The question considered is which shear strain between [010] and [100] brings the mean nearest-neighbour distance of Cu3Sn (Pmmn) to 2.6350 Å, with a tolerance of 0.0006 Å. It is answered by MACE-MPA-0 calculations in MACE 0.3.16. The search is restricted to the computed settings, namely 0, +1.5, +3 and +4.5 %.

A first calculation at +3 % gives 2.6305 Å. The value is lower than required. A second run, at +1.5 %, is needed to see which way it changes, and it gives 2.6337 Å. The previous step approached the target without reaching it. A run further on, at 0 %, yields 2.6366 Å. For this entry no available setting is accepted. The target, 2.6350 Å, falls between the results at 0 % and +1.5 %, two neighbouring settings, and neither is within the tolerance. The closest value, 2.6337 Å, comes from +1.5 %. On a straight line between the two results the target corresponds to about +0.8 %.